Among 13 crystals of three elements, which has a maximum zone-centre phonon frequency without LO shift of 265 cm⁻¹? We accept a deviation of 20 cm⁻¹. The maximum zone-centre phonon frequency without LO shift comes from r2SCAN+rVV10 calculations in VASP, one candidate at a time. We already know the mean nearest-neighbour distances from earlier calculations. They are:

```
candidate  structure  mean nearest-neighbour distance (Å)
HgAs2O6        P-31m                                 1.90
HfTiS4         P-3m1                                 2.48
GaInTe2        P-3m1                                 2.68
Sn3TeSe5          R3                                 2.74
TiSnS4         P-3m1                                 2.50
HfNCl           R-3m                                 2.31
GaInSe2        P-3m1                                 2.56
ZrSiC2           R3m                                 1.80
TiMoN2          Imm2                                 2.15
GaCuS2        P4/mmm                                 2.47
GaInSe3          R3m                                 2.50
HfSnS4          P2/m                                 2.54
SiSnC2           R3m                                 1.82
```

A guide for crystals of three elements: when the mean nearest-neighbour distance is larger, the maximum zone-centre phonon frequency without LO shift is mostly lower. Earlier results show this.

First comes GaCuS2, with a result of 324 cm⁻¹. The value is too high. Next comes GaInSe2, whose mean nearest-neighbour distance is larger, at 2.56 Å. It gives 273 cm⁻¹. That matches the target of 265 cm⁻¹. The search ends here.